Here we search 17 crystals that contain selenium for one with a density of 8.221 g/cm³, accepting a deviation of 0.200 g/cm³. The calculations, made one candidate at a time, use PBE+D3(BJ) in the unnamed code.

Before we begin, we collect the known values of mean atomic mass for all candidates in a table.

| candidate | mean atomic mass (u) |
|---|---|
| MoSnSe2S2 (P-6m2) | 72.8 |
| Ga2SeS (P-6m2) | 62.6 |
| Sn2SeS3 (P2_1/m) | 68.8 |
| W4SeS7 (R3m) | 86.6 |
| TaWSe2S2 (P3m1) | 97.8 |
| VSn2Se2S4 (P3m1) | 63.8 |
| Al2SeS (P-3m1) | 41.2 |
| Al5GaIn6Se6S6 (P31m) | 65.0 |
| ZrHfTe2Se2 (Cm) | 113.8 |
| Zr3HfSe7S (P3m1) | 86.4 |
| Pt6Te6Se5S (P31m) | 131.3 |
| Al2SeS (P-6m2) | 41.2 |
| ZrHfTi2Se8 (Pmm2) | 83.1 |
| Al4Se3S3 (P2/m) | 44.1 |
| HfPt3Se8 (C2/m) | 116.3 |
| VPtSe4 (P-3m1) | 93.7 |
| Re3MoTe3Se2S3 (Cm) | 107.6 |

It helps to know a trend seen in earlier results for crystals that contain selenium: a higher mean atomic mass usually comes with a higher density. We rely on this trend when picking candidates.

Our starting candidate is VPtSe4, whose density is found to be 7.763 g/cm³. Because this is too low, the next run is for TaWSe2S2, a crystal with a higher mean atomic mass (97.8 u). It yields 8.400 g/cm³. We have found a suitable crystal: TaWSe2S2, with 8.400 g/cm³. This took two runs altogether.